## Search among crystals that contain selenium for a wanted effective electron mass

Here the question is which of 11 crystals that contain selenium reaches an effective electron mass of 0.108 mₑ within 0.010 mₑ, answered by calculating one candidate at a time with HSE06 in VASP. For reference, the table below lists the band gap of all candidates, taken from earlier calculations.

```
candidate,structure,band gap (eV)
CuBSe2,I-42d,2.413
SnSeS,I2_12_12_1,2.705
SrSe,CsCl type,2.181
Cu2AgPSe4,I-42m,1.445
Na2Se,Pn-3m,2.278
Al2GaCd3As3Se3,Cm,1.686
Zn2AlAgSe4,I-42m,2.185
CdCuAgSiSe4,I-4,1.425
Zn4AlGaAg2Se8,Amm2,1.972
ZnHgSeS,P3m1,1.227
Li2Ga2TeSe3,C2,2.938
```

Among crystals that contain selenium, a larger band gap has mostly gone with a larger effective electron mass in earlier results, and the choice of candidates follows this trend.

Calculation starts with Zn2AlAgSe4, which gives 0.147 mₑ. As the value is above the target, Zn4AlGaAg2Se8 is chosen next for its smaller band gap of 1.972 eV, and it gives 0.135 mₑ. From a straight line through the two most recent results, the target corresponds to a band gap of roughly 1.493 eV. The nearest remaining candidate, Cu2AgPSe4 (1.445 eV), gives 0.144 mₑ. With Cu2AgPSe4, the result departs from the target instead of approaching it, so the band gap cannot be the only factor. As the value is above the target, ZnHgSeS is chosen next for its smaller band gap of 1.227 eV, and it gives 0.103 mₑ. This crystal is therefore the one sought, and the search ends here.